Which of 8 crystals of space group R3m has an effective hole mass of 0.740 mₑ, within 0.080 mₑ? To find out, we calculate the effective hole mass with PBEsol in VASP 6.6.1, one candidate at a time.

Before starting, it helps to look at the band gap of the candidates, which earlier calculations have already provided.

\begin{tabular}{lr}
\hline
candidate & band gap (eV) \\
\hline
Mg2Zn2CdS5 & 1.71 \\
TiSi3O8 & 4.26 \\
Mg2Cd4HgSe7 & 0.31 \\
GaFeP2O6 & 0.39 \\
SiGeSn2O8 & 2.37 \\
ScTlSeS & 0.52 \\
AlPN2 & 0.30 \\
Y2Sc3In2N7 & 0.79 \\
\hline
\end{tabular}

A useful guide here comes from earlier results for crystals of space group R3m. In these, a larger band gap is mostly found together with a larger effective hole mass, and we chose candidates accordingly.

1. We start with Y2Sc3In2N7. Its effective hole mass is 0.423 mₑ.
2. This is too low, so we next take a crystal with a larger band gap: Mg2Zn2CdS5, whose band gap is 1.71 eV. It gives 0.564 mₑ.
3. We need to bring the value up, so the next crystal should have a larger band gap. We pick SiGeSn2O8 (2.37 eV) and get 2.811 mₑ.

After three runs, the search ends without a match. The results so far and the rule that guided the search indicate that the crystal we want should have a band gap between 1.71 eV and 2.37 eV. None of the candidates left untried falls in that range, however. The closest result came from Mg2Zn2CdS5, at 0.564 mₑ.